### Screening crystals that contain hafnium by longitudinal speed of sound

Problem: which of 11 crystals that contain hafnium has a longitudinal speed of sound of 4.70 km/s, within 0.10 km/s? The longitudinal speed of sound is calculated with PBEsol in the unnamed plane-wave code, one candidate at a time. The following table lists the mean atomic mass of the candidates, which is known beforehand.

| candidate | structure | mean atomic mass (u) |
|---|---|---|
| SrHf2PbO6 | Imm2 | 74.8 |
| HfMoN | P3m1 | 96.1 |
| ZrHfS4 | I-4m2 | 66.3 |
| HfO2 | Pa-3 | 70.2 |
| Zr2HfTiN4 | I-4m2 | 58.1 |
| Hf3VCo4 | Im-3m | 102.8 |
| Hf2V2CN3 | C2/m | 64.1 |
| Hf2AlSi2 | Immm | 88.0 |
| HfTi2NbN4 | P4/mmm | 52.9 |
| HfSiSn2O8 | Cmmm | 47.7 |
| HfNb3N4 | P-6m2 | 64.2 |

The choice is guided by earlier results for crystals that contain hafnium: in these, a higher mean atomic mass mostly comes with a lower longitudinal speed of sound. We start with HfSiSn2O8. The result is 7.14 km/s. Since the value exceeds the target, we move to a higher mean atomic mass and take Hf2AlSi2, whose mean atomic mass is 88.0 u. The result is 5.43 km/s. Too high. Next is a crystal with a higher mean atomic mass, namely HfMoN (96.1 u), which gives 5.88 km/s. For HfMoN, the value moved away from the target. This shows that the mean atomic mass is not the only factor. We continue. To lower the result, Hf3VCo4 is taken next, with a higher mean atomic mass of 102.8 u. It gives 4.72 km/s. Hf3VCo4 meets the target with 4.72 km/s, after four runs.